The aim is to find which of 14 crystals with the antifluorite structure has a density of 4.7 g/cm³, to within 0.3 g/cm³. The density is calculated for one candidate at a time with PBE in the unnamed plane-wave code.

The table below lists the known mean atomic mass of each candidate.

| candidate | mean atomic mass (u) |
|---|---|
| Ni2Ir | 103.20 |
| Cd2P | 85.26 |
| Hf2B | 122.60 |
| Ti2Os | 95.32 |
| Ge2Cl | 60.24 |
| Mg2Al | 25.20 |
| Mg2Ge | 40.41 |
| Rb2Ir | 121.05 |
| Ge2Sb | 89.01 |
| Al2Au | 83.64 |
| K2Os | 89.48 |
| Mo2Ge | 88.18 |
| Ga2O | 51.81 |
| Ga2S | 57.17 |

Among crystals with the antifluorite structure, a higher mean atomic mass has mostly gone with a higher density in earlier results. This trend is used to choose which candidate to try.

1. A first calculation, for Ni2Ir, returns 11.5 g/cm³.
2. This is too high, so a crystal with a lower mean atomic mass comes next: Mg2Ge, whose mean atomic mass is 40.41 u. It gives 3.0 g/cm³.
3. Linear estimate from the last two results: mean atomic mass about 52.97 u. Closest remaining candidate: Ga2O, at 51.81 u. Result: 4.9 g/cm³.

This is the crystal that was sought, and the search ends here.